## How the biaxial strain in the (0001) plane is chosen to give Mg2Cd3Te5 (R3m) a wanted minimum direct gap

Here it is shown how the biaxial strain in the (0001) plane can be found at which the minimum direct gap of Mg2Cd3Te5 (R3m) equals 1.062 eV to within 0.004 eV. Each run is a calculation with PBEsol in VASP. It should be kept in mind that runs are possible at 0, +0.8, +1.6 and +2.4 % and at no other settings.

A value of 1.052 eV is found in the first run, which is made at +0.8 %. So far the value is too low. One run is not enough to show which way to go, so the calculation is repeated at +1.6 %, giving 1.009 eV. The value has moved away from the target. The setting is therefore changed in the other direction, to 0 %, where 1.061 eV is obtained. The required accuracy has been reached, and the search is finished with three runs.

The table below summarises the runs described above, listed in the order in which they were performed.

```json
[
  {"strain (%)": 0.8, "minimum direct gap (eV)": 1.052},
  {"strain (%)": 1.6, "minimum direct gap (eV)": 1.009},
  {"strain (%)": 0, "minimum direct gap (eV)": 1.061}
]
```